**Search among crystals of space group R3m for a given minimum optical phonon frequency**

This search covers 12 crystals of space group R3m. The target minimum optical phonon frequency is 33.60 cm⁻¹, within 1.00 cm⁻¹. Candidates are calculated one after the other with PET-MAD-S 1.6+D3(BJ) in UPET 0.3.1.

The candidates and their mean nearest-neighbour distance, as known from earlier calculations, are as follows.

| candidate | mean nearest-neighbour distance (Å) |
|---|---|
| Ga2TeSe | 2.498 |
| ZnCdSe2 | 2.491 |
| In2TeSe | 2.742 |
| SiGeN2 | 1.813 |
| InTe | 2.816 |
| Al5SbAs3P | 2.444 |
| Al2SbAs | 2.511 |
| Ga5SbAs2P2 | 2.408 |
| Zn2PI | 2.392 |
| BiSb3Te3Se3 | 2.936 |
| In5As3P2 | 2.577 |
| Al2TeSe | 2.546 |

For crystals of space group R3m, earlier results link mean nearest-neighbour distance and minimum optical phonon frequency. A larger mean nearest-neighbour distance mostly comes with a lower minimum optical phonon frequency. The choice below follows this.

Start with Al5SbAs3P. The run gives 45.60 cm⁻¹. The result is too high. Next is a crystal with a larger mean nearest-neighbour distance: Al2TeSe, with 2.546 Å. It gives 57.96 cm⁻¹. The result for Al2TeSe moved away from the target. This goes against the rule of thumb. So the mean nearest-neighbour distance is not all that counts. The search goes on. To bring the result down, we choose In2TeSe, whose mean nearest-neighbour distance is larger at 2.742 Å. The calculation gives 35.10 cm⁻¹. A straight line through the last two results puts the target at a mean nearest-neighbour distance of about 2.755 Å. Of the candidates left, InTe comes nearest with 2.816 Å, and it gives 33.16 cm⁻¹. It meets the target of 33.60 cm⁻¹ within the tolerance. The search stops after four runs.